This search looks for the thickness of a hydrogen-capped film with (010) faces that brings the band gap of Si3Sn (Fmm2) to 1.288 eV, with a tolerance of 0.030 eV, using r2SCAN calculations run in GPAW. The calculations are restricted to the following settings: 4.8, 9.6, 14.5 and 19.3 Å.

Starting at 19.3 Å, we obtain 0.604 eV.

Since the value from the first run is too low and that run already used the end of the range, every remaining candidate lies on one side. The next candidate, 9.6 Å, gives 0.957 eV.

The direction was right and the step too short. A run further on, at 4.8 Å, gives 1.302 eV.

The search is therefore complete after three runs.